I ask which of 12 crystals that contain copper has an elastic constant C13 of 98.97 GPa, within 3.00 GPa, and calculate the elastic constant C13 for one candidate at a time with PET-OMat-S in UPET.

Earlier calculations give the following values of volume per atom for the candidates.

```
candidate  structure  volume per atom (Å³)
InFeCuMo        P4mm                  15.0
CrCuAsBr         R3m                  20.7
Cs4CuRhC4      P-3m1                  29.3
TaAl10Cu         R-3                  16.1
CuBS2            R3m                  14.8
ZrTlCuN2       P-4m2                  18.6
La2CuPd       P4/mmm                  24.7
NiCu2Pt       P4/mmm                  12.6
Al6CuIr        P-6m2                  15.7
LaCu2         P6/mmm                  20.7
CdCu2O3        I-4m2                  12.7
Ti3NbCu2      P4/mmm                  15.6
```

I choose candidates with the help of earlier results for crystals that contain copper: in these, the volume per atom and the elastic constant C13 mostly move in opposite directions, so a larger volume per atom points to a lower elastic constant C13.

1. For La2CuPd, the first candidate, the result is 49.60 GPa.
2. To bring the value up I take ZrTlCuN2, whose volume per atom of 18.6 Å³ is smaller. It yields 25.93 GPa.
3. Contrary to the rule of thumb, ZrTlCuN2 lands further from the target. The volume per atom evidently does not decide everything, and the search goes on. Since the result lies below the target, I choose a candidate with a smaller volume per atom. It is NiCu2Pt (12.6 Å³), and the result is 156.24 GPa.
4. A straight line through the last two results puts the target at a volume per atom of about 15.2 Å³. Of the candidates left, InFeCuMo comes nearest with 15.0 Å³, and it gives 89.55 GPa.
5. Drawing a straight line through the two latest results, I expect the target at a volume per atom of roughly 14.7 Å³. Among those left, CuBS2, at 14.8 Å³, is nearest, and I obtain 69.85 GPa.
6. The result for CuBS2 moved away from the target, against the rule of thumb, so volume per atom is not all that counts. I continue the search. Since the result lies below the target, I choose a candidate with a smaller volume per atom. It is CdCu2O3 (12.7 Å³), and the result is 97.73 GPa.

This crystal meets the target of 98.97 GPa, so the search ends here.